Which of 15 crystals that contain magnesium has a density of 2.519 g/cm³, within 0.100 g/cm³? We calculate the density with PBEsol in VASP, one candidate at a time. The mean atomic mass of the candidates is already available and is listed here.

| candidate | structure | mean atomic mass (u) |
|---|---|---|
| Mg4Cd3O7 | Imm2 | 39.03 |
| MgInAu2Sn | P-6m2 | 130.35 |
| Mg14CdSb | P-6m2 | 35.90 |
| Mg4In8SbAs3 | Cm | 85.14 |
| SrMgAgN | F-43m | 58.45 |
| MgCdSe2 | R-3m | 73.66 |
| MgAl3 | P6_3/mmc | 26.31 |
| MgZnSn2O6 | Cm | 42.31 |
| Mg4WSiO8 | P3m1 | 31.22 |
| MgSnN2 | P-6m2 | 42.76 |
| MgZn5S6 | R3 | 45.30 |
| Mg3Cd3Sb4 | P-42m | 89.72 |
| La2MgGe2 | P4/mbm | 89.48 |
| MgNb2O5 | Cmcm | 36.26 |
| MgAg2SiTe4 | I-4 | 97.32 |

When choosing among crystals that contain magnesium, it helps that a higher mean atomic mass has mostly gone with a higher density in earlier results for such crystals. We let this guide the search. The first candidate is Mg14CdSb, and its density comes out at 2.687 g/cm³. The result is above the target. We therefore move to a lower mean atomic mass and try Mg4WSiO8 (31.22 u), which gives 4.683 g/cm³. Here the rule of thumb did not hold, since Mg4WSiO8 moved the result away from the target. The mean atomic mass is only part of the picture, and the search continues. We are too high, which points to a crystal with a lower mean atomic mass. With 26.31 u, MgAl3 fits, and it gives 2.489 g/cm³. That makes this crystal the one we wanted, and the search is done.